Calculations with PW91 in VASP 6.6.1 are performed on one candidate at a time to find which of 11 crystals of three elements has an elastic constant C11 of 83.9 GPa, within 10.0 GPa.

Earlier calculations provide the volume per atom for each candidate, as summarized below.

| candidate | structure | volume per atom (Å³) |
|---|---|---|
| TiNiGe | half-Heusler | 15.195 |
| ZrPtGe | half-Heusler | 20.007 |
| TiNiSn | half-Heusler | 17.580 |
| AlGa2Sb3 | I-4m2 | 30.063 |
| Na3AuO | Pm-3m | 19.649 |
| KCdCl3 | cubic perovskite | 29.016 |
| ScInN2 | P4/mmm | 12.329 |
| AlB2N3 | I-4m2 | 7.388 |
| CsCdCl3 | cubic perovskite | 30.123 |
| ScInSe3 | P6_3/mmc | 27.405 |
| Na3LiI4 | P-43m | 42.504 |

For crystals of three elements, it is known from earlier results that the elastic constant C11 is mostly lower where the volume per atom is larger. This relation served as a guide in the search. For AlB2N3, the first crystal calculated, the elastic constant C11 comes out as 651.7 GPa. This result is too high, so a crystal with a larger volume per atom is taken next: Na3LiI4, with a volume per atom of 42.504 Å³. It gives 13.7 GPa. To raise the result, a crystal with a smaller volume per atom is selected: CsCdCl3 (30.123 Å³). Its calculation yields 53.8 GPa. A straight-line estimate through the latest two results gives a volume per atom of about 20.830 Å³. Of the candidates not yet calculated, ZrPtGe lies nearest, at 20.007 Å³, and yields 201.5 GPa. A straight line through the last two results places the target at a volume per atom of about 28.061 Å³. Of the remaining candidates, ScInSe3 comes nearest (27.405 Å³) and gives 75.6 GPa. This crystal is therefore the one that was sought, and the search was concluded after five runs.